Band gap among crystals that contain zinc

The target is a band gap of 1.496 eV, within 0.090 eV. The candidates are 11 crystals that contain zinc. They are calculated one after the other with AM05 in SIESTA. These calculations start from structures already relaxed with r2SCAN. The mean atomic mass is known for every candidate. It is given below:

\begin{tabular}{lrr}
\hline
candidate & structure & mean atomic mass (u) \\
\hline
ZnCdW2Se8 & P2 & 98.1 \\
Ba2ZnGe2O7 & P-42\_1m & 49.8 \\
MgZnO2 & I-42d & 30.4 \\
Zn5TeSe4 & I-4m2 & 77.0 \\
Cu2ZnSnS4 & I-4 & 54.9 \\
Zr4Ti4ZnAg3 & I4mm & 78.8 \\
ZnCd5Se3S3 & P3m1 & 80.0 \\
ZnCu6Bi & Pmm2 & 82.0 \\
Zn2SnO3 & I4/mmm & 49.6 \\
Zn3SO2 & Cmc2\_1 & 43.4 \\
ZnGeP2 & I-42d & 50.0 \\
\hline
\end{tabular}

Among crystals that contain zinc, those with a higher mean atomic mass mostly have a smaller band gap. We use this trend to choose the next candidate.

First comes ZnCu6Bi. The calculated band gap is 0.000 eV. Since the result is too low, the next choice is Cu2ZnSnS4, with a lower mean atomic mass of 54.9 u. The calculation gives 0.369 eV. Below target. We move to a lower mean atomic mass and calculate MgZnO2, at 30.4 u. This gives 2.129 eV. Drawing a straight line through the last two points gives a mean atomic mass near 39.2 u. Zn3SO2, at 43.4 u, is the nearest remaining choice. It yields 1.520 eV. Its result meets the target of 1.496 eV. This crystal is the answer.